This section finds the biaxial strain in the (11-20) plane that gives TaN (NiAs type) a volume per atom of 10.583 Å³. The tolerance is 0.010 Å³. r2SCAN calculations in VASP 6.6.1 are used. Calculations can be done at -1.5, -1, -0.5 and 0 % only.

At 0 %, the first run gives 10.650 Å³. So far the value is too high. We know that stretching a crystal usually gives it more volume. The search therefore moves to -0.5 % and obtains 10.577 Å³. The target is met within the tolerance, and the search is complete.